This workflow looks for the pressure that brings the density of NbN (WC type) to 8.320 g/cm³, with a tolerance of 0.010 g/cm³. The calculations use r2SCAN in VASP. Calculations are possible at 0, 3, 6, 9 and 12 GPa. Settings in between these values are not covered.

The starting point is 0 GPa, and the result there is 8.173 g/cm³. A result that is too low can be corrected with a known relation, namely that pressure raises the density. Following it, the search continues at 3 GPa, which gives 8.247 g/cm³. The last two results define a straight line that reaches the target at about 6.0 GPa. Since the closest setting available is 6 GPa, the next run uses it and gives 8.318 g/cm³. That is close enough to the target of 8.320 g/cm³, and the search stops after three runs.